Search for a specified formation energy in crystals that contain lead

Which of 14 crystals that contain lead has a formation energy of -0.632 eV/atom, within 0.070 eV/atom? We answer this by calculating the formation energy of one candidate after another with PET-OMAD-S in UPET 0.3.1.

Earlier calculations provide the mean nearest-neighbour distance of each candidate, listed as follows.

```
candidate            mean nearest-neighbour distance (Å)
Ge2Sn3Pb (Imm2)                                   2.6972
Sr3PbS4 (Pm-3m)                                   2.9779
Si3Ge3PbC (P3m1)                                  2.2504
SiPb (wurtzite)                                   2.6735
Cu2HgPbTe4 (I-42m)                                2.6333
SnPb4Se2S3 (I4/mmm)                               2.9312
OsPbAsP (P3m1)                                    2.4190
CaPbS2 (P4/mmm)                                   2.8939
CsPbI2Cl (Pmmm)                                   3.2112
Zn3PbS4 (R3m)                                     2.3763
Sr3CaPb12 (Im-3m)                                 3.4496
Si3SnPbC3 (Pmm2)                                  2.0819
MgPbTeSe (P3m1)                                   2.7654
SrPbSe2 (R-3m)                                    3.0840
```

Earlier results for crystals that contain lead show that those with a larger mean nearest-neighbour distance mostly have a lower formation energy. This guides the choice of candidates. The first candidate is CaPbS2, with a calculated formation energy of -1.371 eV/atom. To raise the result, we select Cu2HgPbTe4, with a smaller mean nearest-neighbour distance of 2.6333 Å. Its value is -0.052 eV/atom. The linear estimate from the last two results places the target near a mean nearest-neighbour distance of 2.7479 Å. The closest remaining candidate is MgPbTeSe, at 2.7654 Å, which yields -0.591 eV/atom. This crystal is therefore the one sought, found after three runs.